At which strain along [001] under uniaxial stress does the volume per atom of NaHO (P2_1/m) come to 10.50 Å³, within 0.01 Å³? This is determined here by calculations with PBEsol, carried out in Quantum ESPRESSO. Only the settings -1, 0, +1 and +2 % were available for the runs.

We start at 0 %, where the calculation yields 10.47 Å³.
At this point the result is too low. It is known that stretching a crystal usually gives it more volume. This points the search toward +2 %, where the value is 10.55 Å³.
According to a straight line through the previous two runs, the target lies at about +0.7 %. At +1 %, the setting closest to this, the calculation gives 10.50 Å³.
The value is close enough to the target, and the search ends after three runs.

The table below lists all runs described above, in the order in which they were made.

```
strain (%)  volume per atom (Å³)
0                          10.47
2                          10.55
1                          10.50
```